The task: find, among 10 films that contain gallium, a crystal whose surface energy equals 0.65 J/m² to within 0.01 J/m². SevenNet-l3i5 calculations in SevenNet handle one candidate at a time.

The table below lists the mean nearest-neighbour distance for each candidate, taken from earlier calculations.

| candidate | crystal structure | film | mean nearest-neighbour distance (Å) |
|---|---|---|---|
| GaInAs2(11-20) | P3m1 | 4.2 Å | 2.473 |
| GaInSb2(11-20) | R3m | 8.9 Å | 2.715 |
| GaCu2Bi(11-20) | P-6m2 | 4.1 Å | 2.408 |
| Al5GaSb6(010) | Cm | 19.8 Å | 2.673 |
| GaAs(110) | zinc blende | 16.3 Å | 2.472 |
| GaInO3(0001) | R-3 | 14.1 Å | 2.009 |
| Ga2In2SbAs3(010) | Cm | 8.4 Å | 2.556 |
| AlGaInP3(11-20) | P3m1 | 9.9 Å | 2.387 |
| GaInP2(110) | I-42d | 8.0 Å | 2.407 |
| MgGaIn2(110) | I-4m2 | 6.6 Å | 3.088 |

To choose candidates, we use a trend from earlier results: among films that contain gallium, a larger mean nearest-neighbour distance mostly comes with a lower surface energy.

We start with GaCu2Bi(11-20), which gives 0.39 J/m².

That is too low, so we take a crystal with a smaller mean nearest-neighbour distance: GaInO3(0001), with 2.009 Å. It gives 0.98 J/m².

Since the value is too high, we choose GaInP2(110), with a larger mean nearest-neighbour distance of 2.407 Å, and obtain 0.63 J/m².

Fitting a straight line to the last two results places the target at a mean nearest-neighbour distance of about 2.384 Å. AlGaInP3(11-20), at 2.387 Å, is the closest of those left, and its result is 0.65 J/m².

With this the target 0.65 J/m² is reached, and this crystal is our answer. The search uses four runs.